In this exercise, the share of In replaced by Ga is varied until the lattice parameter a of ZnIn2Te4 (I-4) equals 8.4948 Å within 0.0100 Å. The values are calculated with PET-MAD-S 1.6 using UPET. The admissible settings for a run are 0, 25, 50, 75 and 100 %. No other values can be treated.

The calculation at 50 %, our starting point, gives 8.5560 Å. Because the value is too high and its dependence on the setting is not yet known, a second run follows at 25 %. It gives 8.6496 Å. From a linear estimate based on the last two runs, the target should be reached at about 66 %. The run at 75 %, the nearest possible setting, gives 8.5242 Å. The change was in the right sense but too small. The next run is therefore made further on, at 100 %, and gives 8.4898 Å. This value is close enough to 8.4948 Å, and the search is complete after four runs.